This search looks for the biaxial strain in the (0001) plane at which the density of LaAlO3 (R-3c) equals 6.231 g/cm³, to within 0.010 g/cm³. All runs are done with r2SCAN in VASP 6.6.1. A run can be set up at 0, +1, +2 and +3 %, but not at any other setting.

Starting at 0 %, the calculation gives 6.531 g/cm³. So far the result is too high. It is known that stretching a crystal usually lowers its density. This points to +2 % as the next setting, which gives 6.329 g/cm³. A straight line through the last two runs reaches the target at about +3.0 %. The nearest available setting is +3 %, which gives 6.233 g/cm³. That lies within the tolerance around the target of 6.231 g/cm³. The search stops here.